# Progress on adjusting biaxial strain in its plane to bring the electron affinity of ZrSn3S8 (single layer) to a target value

We want to find the biaxial strain in its plane at which the electron affinity of ZrSn3S8 (single layer) comes to 5.892 eV, to within 0.010 eV, using rSCAN calculations in GPAW 26.7.0. The crystal structures were relaxed beforehand with r2SCAN, a different method from the one used for these values. We can run the calculation at -2.4, -1.2, 0, +1.2 and +2.4 %, but not at settings between these values.

At 0 %, the starting point, the result is 5.917 eV.

The value is above the target. With only one point we cannot yet see the direction, so the next run was at −2.4 %, giving 5.784 eV.

The target lies between the results at −2.4 % and 0 %, so the next run is at −1.2 %, between the two. It gives 5.856 eV.

The target of 5.892 eV lies between the results for −1.2 % and 0 %, which are neighbouring settings, but neither result falls within the tolerance. The closest is 0 %, at 5.917 eV. A straight line between the two results reaches the target at about −0.5 %.